### Finding the biaxial strain in the (010) plane that gives B6PN5 (Cm) the wanted strain normal to the plane

We look for the biaxial strain in the (010) plane that brings the strain normal to the plane of B6PN5 (Cm) to -0.21 %, to within 0.05 %, calculating with PBEsol in VASP. Only the settings -2, -1, +1 and +2 % were available for the calculations.

We start at -2 %, which gives 0.56 %.
The value so far is too high. Since a crystal that is stretched in a plane usually gets thinner across it, the next setting should lie on the side that corrects this, so we try -1 %, which gives 0.27 %.
Drawing a straight line through the last two results, we expect the target at about +0.7 %. The nearest setting we can use is +1 %. It gives -0.24 %.
With this result inside the tolerance, we can stop the search.

For reference, every run from this section is collected in the following table, in the order it was carried out.

| strain (%) | normal strain (%) |
|---|---|
| -2 | 0.56 |
| -1 | 0.27 |
| 1 | -0.24 |